Which of 12 crystals of 5 elements has a band gap of 0.57 eV, within 0.09 eV? The band gap is calculated with r2SCAN+D3(BJ) in VASP, one candidate at a time. Before these calculations, the structures had been relaxed with r2SCAN. Below, each candidate is listed with its mean atomic mass, which is known beforehand.

<table>
<tr><th>candidate</th><th>structure</th><th>mean atomic mass (u)</th></tr>
<tr><td>CdHg3TeSeS2</td><td>Amm2</td><td>123.1</td></tr>
<tr><td>ZnAg2HgAs2S6</td><td>P1</td><td>68.7</td></tr>
<tr><td>AlGaIn2AsP3</td><td>Cm</td><td>61.8</td></tr>
<tr><td>CdAg2HgAs2S6</td><td>P1</td><td>72.6</td></tr>
<tr><td>Al2In2SbAs2P</td><td>Pm</td><td>73.3</td></tr>
<tr><td>ZnCu2SnSeS3</td><td>C2</td><td>60.8</td></tr>
<tr><td>AlIn5Sb4AsN</td><td>Pm</td><td>98.1</td></tr>
<tr><td>MgZnGa2In2O8</td><td>Pm</td><td>41.9</td></tr>
<tr><td>Zn2SnPbSb2As2</td><td>C2</td><td>106.3</td></tr>
<tr><td>RbCdCO3F</td><td>P-6m2</td><td>39.6</td></tr>
<tr><td>RbHgCO3F</td><td>P-6m2</td><td>52.2</td></tr>
<tr><td>AlGaInSbAs2</td><td>C2</td><td>80.5</td></tr>
</table>

In crystals of 5 elements, as earlier results show, the band gap is mostly smaller where the mean atomic mass is higher. This points to which candidate to take.

The search starts with ZnAg2HgAs2S6, which gives 1.77 eV. The result is above the target. We therefore turn to a crystal with a higher mean atomic mass, namely Zn2SnPbSb2As2 (106.3 u), and obtain 0.00 eV. A linear estimate based on the last two results points to a mean atomic mass of about 94.2 u. We take AlIn5Sb4AsN, whose mean atomic mass of 98.1 u is closest among those left, and get 0.00 eV. Too low. A lower mean atomic mass should help, so the next candidate is Al2In2SbAs2P, with a mean atomic mass of 73.3 u. It gives 0.59 eV. Its value matches the target of 0.57 eV within the tolerance, and the search stops after four runs.